The share of Cl replaced by Br that gives LiCl (rock salt) a chosen density

Calculations with PBE, run in GPAW 26.7.0, were used to find the share of Cl replaced by Br that brings the density of LiCl (rock salt) to 2.8 g/cm³, allowing a deviation of 0.1 g/cm³. Calculations for this entry are available only at 0, 25, 50, 75 and 100 %.

The opening run is made at 25 % and comes out at 2.5 g/cm³. Since the result is too low and one run cannot indicate the direction, 0 % is tried next, with the result 2.1 g/cm³. By a linear estimate from the last two runs, the target should lie near 44 %. Using the closest available setting, 50 %, gives 2.8 g/cm³. This result lies within the tolerance, and the search ends.

The runs described above are listed in the table below in the order in which they were made.

```
share replaced (%)  density (g/cm³)
25                              2.5
0                               2.1
50                              2.8
```